At which strain along [100] under uniaxial stress does the transverse strain of TiWSi4 (Amm2) reach 0.764 %? We allow a tolerance of 0.080 % and find the answer with PET-MAD-S 1.6 calculations in UPET. The settings available to us are limited to -2, -1, +1 and +2 %, so the search has to stay within these values.

As a starting point we choose +1 %, and the calculation gives −0.375 %. At this point the result is too low. Here a basic fact helps us: a crystal that is stretched in one direction usually shrinks across it. Following it, we choose −2 % for the next run and obtain 0.766 %. That result lies within the tolerance, and we can stop here. The search took two runs. An interpolation between the runs places exactly 0.764 % at roughly −1.99 %.